Among 10 films that contain bismuth, one with an ionisation energy of 4.41 eV, within 0.10 eV, is sought. Candidates are calculated one at a time with PBEsol in the unnamed plane-wave code. Earlier calculations provide the mean nearest-neighbour distance of every candidate, listed below.

| candidate | crystal structure | film | mean nearest-neighbour distance (Å) |
|---|---|---|---|
| Sc2Tl5Bi3Te10(11-20) | – | 11 Å, Sc at the surface | 3.00 |
| Sr2ZnBiP(010) | P2_1/m | 6.7 Å | 2.65 |
| Al3BiAs2(100) | I-4m2 | 8.3 Å | 2.49 |
| NbBiO4(110) | Cmc2_1 | 11.3 Å | 1.98 |
| GaBiTeO6(11-20) | P312 | 7.8 Å | 1.93 |
| SrBi2O6(11-20) | P-31m | 11.1 Å | 2.12 |
| GaInBiAs(11-20) | R3m | 13.2 Å | 2.56 |
| Cd2Ag3BiO6(010) | C2/m | 5.1 Å | 2.07 |
| Bi2SO2(001) | Pnnm | 7.6 Å | 2.28 |
| CdBiBrO2(010) | P2_1/m | 8.4 Å | 2.24 |

The choice is guided by earlier results for films that contain bismuth: where the mean nearest-neighbour distance is larger, the ionisation energy is mostly lower.

The search starts with Al3BiAs2(100), whose ionisation energy comes out as 4.59 eV.

To bring the value down, Sr2ZnBiP(010) with a larger mean nearest-neighbour distance (2.65 Å) is calculated next: 3.86 eV.

The last two results, joined by a straight line, reach the target at a mean nearest-neighbour distance of about 2.53 Å. Of the remaining crystals, GaInBiAs(11-20) with 2.56 Å is closest. It gives 4.39 eV.

The target of 4.41 eV is met by GaInBiAs(11-20), with 4.39 eV, after three runs.